The question was at which biaxial strain in the (001) plane the mean nearest-neighbour distance of Na6WSnO8 (P2) came to 2.081 Å, within 0.001 Å. This was answered by PET-MAD-S 1.6 calculations in UPET 0.3.1. The runs were limited to -1.2, 0, +1.2 and +2.4 %. No other settings were possible.

First run at -1.2 %: 2.075 Å. So far the result was too low. It is known that stretching a crystal usually moves its atoms apart. On that basis 0 % was chosen next. It gave 2.082 Å. That met the target within the tolerance. The search was closed after two runs.